Screening crystals of space group P-6m2 that contain gold for a target density

Using VASP 6.6.1 with PBE, we calculate the density of 11 crystals of space group P-6m2 that contain gold, one at a time, until one reaches 11.4 g/cm³ within 0.3 g/cm³. Each candidate's mean atomic mass is already available, as shown below.

\begin{tabular}{lr}
\hline
candidate & mean atomic mass (u) \\
\hline
Ba2AgAuP2 & 106.9 \\
AlAu2PbO4 & 86.5 \\
In2NiCu2Au & 102.1 \\
ZnAu3 & 164.1 \\
Mg2ZnCdAgAu & 88.5 \\
InAgAu4 & 168.4 \\
CdAu2Ru2Ge & 130.2 \\
TiAu & 122.4 \\
CdAuSn2 & 136.7 \\
In2Co2AgAu & 108.7 \\
CdAu2Pt2Ge & 161.5 \\
\hline
\end{tabular}

Among crystals of space group P-6m2 that contain gold, a higher mean atomic mass has mostly gone with a higher density in earlier results. We use this to pick candidates.

We start with ZnAu3, which gives 15.8 g/cm³.

The value is above the target. The next candidate should have a lower mean atomic mass. TiAu has 122.4 u, and it gives 11.5 g/cm³.

With this result the crystal meets the target of 11.4 g/cm³, and we stop after two runs.